Which of these 10 crystals that contain strontium reaches a bulk modulus of 186 GPa, to within 6 GPa? Candidates were calculated one by one, PBEsol in the unnamed plane-wave code. The table lists the formation energy for each candidate, from previous calculations.

\begin{tabular}{lr}
\hline
candidate & formation energy (eV/atom) \\
\hline
BaSrTa2O6 (P4/mmm) & -2.97 \\
SrMgGe (P-6m2) & -0.41 \\
Sr2TiNbO6 (P4/mmm) & -3.11 \\
BaSrBiCl (P4/mmm) & -1.52 \\
Sr2CaGa3Ge3H3 (R3) & -0.52 \\
Sr3ZrTiRuO9 (P3m1) & -2.83 \\
SrCd4 (I4/mmm) & -0.24 \\
BaSrZrPdO6 (F-43m) & -2.46 \\
BaSrCd4P4 (C2/m) & -0.62 \\
Sr5Ta2Nb2O15 (P-3m1) & -3.06 \\
\hline
\end{tabular}

In crystals that contain strontium, the formation energy and bulk modulus have mostly moved in opposite directions in earlier results: a higher formation energy, a lower bulk modulus. That is used to pick the next candidate. I started with BaSrZrPdO6. Result: 170 GPa. That is below target. Next is Sr3ZrTiRuO9, with a lower formation energy of -2.83 eV/atom. Result: 180 GPa. This crystal meets the target within the tolerance. Total: two runs.